Finding the biaxial strain in the (001) plane that gives HfSnO4 (Cmmm) a chosen volume per atom

We want the biaxial strain in the (001) plane at which HfSnO4 (Cmmm) has a volume per atom of 13.25 Å³, give or take 0.03 Å³, and find it with PBE in VASP. Only the settings 0, +1, +2 and +3 % are available for runs.

Starting at +1 %, the result is 12.86 Å³. As stretching a crystal usually gives it more volume, and the result so far is too low, +3 % is tried next. It yields 13.23 Å³. The result lies within the tolerance, which ends the search after two runs.